We want the static permittivity of La2O3 (P-3m1) at 24.00, within 0.30, and need the pressure that gets us there. Method: PBEsol, program: VASP. The available settings are limited to 0, 3, 6 and 9 GPa, and the answer must be sought among these.

The first run, at 0 GPa, gives 26.19.

Since the first run already used an extreme setting and its value was too high, the search can only move one way. 3 GPa is next and gives 23.80.

That matches 24.00 within the tolerance. Search finished.